## Searching films with (001) faces that contain germanium for a wanted value of work function

We searched among 11 films with (001) faces that contain germanium for one with a work function of 3.859 eV, within 0.030 eV, calculating the work function of one candidate at a time with PBE in Quantum ESPRESSO. The table below lists the mean nearest-neighbour distance of each candidate, taken from earlier calculations.

```
candidate         crystal structure                     film  mean nearest-neighbour distance (Å)
HfVGe(001)                        –   7 Å, Ge at the surface                               2.6487
Ta3Si4Ge2(001)                   C2                   20.0 Å                               2.6028
Ru2SiGe(001)                   P2_1                    9.7 Å                               2.4122
Rh3Ge2Sb(001)                     –  10 Å, Sb at the surface                               2.4979
CoGe(001)                     P2_13                    4.6 Å                               2.3458
Ge3Se2O4(001)                     –   9 Å, Se at the surface                               1.9727
NiPdGe(001)                  P4/nmm                   18.9 Å                               2.4402
PdGe(001)                      Pnma                    6.3 Å                               2.5124
TiGe2(001)                     Fddd                    8.8 Å                               2.6193
NiGe(001)                         –   9 Å, Ge at the surface                               2.3639
Ta2NbSi3Ge3(001)                 C2                   20.1 Å                               2.6106
```

Among films with (001) faces that contain germanium, earlier results showed that the work function was mostly smaller where the mean nearest-neighbour distance was larger. The search followed this trend. The search started with NiPdGe(001). Its work function was 4.313 eV. The last value exceeded the target, so TiGe2(001), with its larger mean nearest-neighbour distance of 2.6193 Å, was calculated next, giving 3.864 eV. With 3.864 eV, TiGe2(001) met the target of 3.859 eV, after two runs.